This search looked for a crystal among 8 crystals that contain selenium with a density of states near the Fermi level of 0.42 states/eV per atom, within 0.01 states/eV per atom. The density of states near the Fermi level was computed one candidate at a time, with vdW-DF3-opt2 in Quantum ESPRESSO 7.5.

Before the search, the mean nearest-neighbour distance of each candidate was collected from earlier calculations:

```
candidate          structure  mean nearest-neighbour distance (Å)
CuGeAsSe                 R3m                                 2.38
ZrTiSe4                 P2/m                                 2.59
KNbSe3      cubic perovskite                                 2.75
Cd3Te2Se               P-3m1                                 2.94
Nb2PdSe2S4              C2/m                                 2.44
Hf2TeSe2S               P3m1                                 2.66
Pt2TeSe2S               P3m1                                 2.54
Sc2GeSe4                 R3m                                 2.63
```

Among crystals that contain selenium, a larger mean nearest-neighbour distance had mostly come with a higher density of states near the Fermi level in earlier results, so this trend was followed when picking candidates.

The search began with Pt2TeSe2S. Its density of states near the Fermi level came out as 0.33 states/eV per atom. To bring the value up, a candidate with a larger mean nearest-neighbour distance was needed. The choice was Sc2GeSe4, at 2.63 Å, and its result was 0.16 states/eV per atom. The result for Sc2GeSe4 moved away from the target, against the rule of thumb, which showed that the mean nearest-neighbour distance was not all that mattered. The search continued. Since the result was below the target, I moved to a larger mean nearest-neighbour distance and took Cd3Te2Se (2.94 Å). This gave 0.42 states/eV per atom. The search finished with Cd3Te2Se, whose result of 0.42 states/eV per atom met the target after three runs.